## A target density and where to find it among crystals that contain lithium

The goal is a density of 7.6 g/cm³, within 0.2 g/cm³, found among 15 crystals that contain lithium. The density of each candidate is calculated in turn with PBEsol in VASP 6.6.1.

Already known for all candidates is the mean atomic mass, listed below.

| candidate | structure | mean atomic mass (u) |
|---|---|---|
| LiSiI5 | Immm | 95.6 |
| LiF | P6_3/mmc | 13.0 |
| KBaLiZnF6 | F-43m | 36.3 |
| LiAuO4 | P4/mmm | 44.7 |
| LiCu2Cl3 | Cmmm | 40.1 |
| LiO2 | fluorite | 13.0 |
| LiTcO3 | cubic perovskite | 30.4 |
| LiBi | P4/mmm | 108.0 |
| LiNbO3 | R-3c | 29.6 |
| LiF | zinc blende | 13.0 |
| Li2CdSiS4 | I-42m | 35.3 |
| CaLiF3 | cubic perovskite | 20.8 |
| LiH | Cmcm | 4.0 |
| K2LiBr3 | R-3m | 54.1 |
| LiAu | CsCl type | 102.0 |

In earlier results for crystals that contain lithium, the density was mostly higher where the mean atomic mass was higher. This helps decide which candidate to try. Candidate one is K2LiBr3, which gives 2.9 g/cm³. The result is too low. We move to LiBi, whose mean atomic mass is higher at 108.0 u, and get 7.7 g/cm³. This crystal meets the target, and we stop.